At which biaxial strain in the (001) plane does the density of HfTi3O8 (Immm) come to 5.708 g/cm³, within 0.010 g/cm³? This was determined from PBEsol calculations in VASP. Only the settings 0, +0.75, +1.5 and +2.25 % are accessible in the present set of runs.

A first calculation at 0 % results in 5.742 g/cm³.

At this stage the result was too high. It is known that stretching a crystal usually lowers its density, so +1.5 % was chosen next, giving 5.602 g/cm³.

The target lies between the results at 0 % and +1.5 %, so +0.75 % was tried next. It gives 5.671 g/cm³.

No setting reached the target of 5.708 g/cm³. The neighbouring settings 0 % and +0.75 % bracket it, but neither result lies within the tolerance. The closest is 0 %, with 5.742 g/cm³, and linear interpolation between the two results places the target at about +0.36 %.

A full record of the runs, kept in the order of execution, is given in the table below.

```json
[
  {"strain (%)": 0, "density (g/cm³)": 5.742},
  {"strain (%)": 1.5, "density (g/cm³)": 5.602},
  {"strain (%)": 0.75, "density (g/cm³)": 5.671}
]
```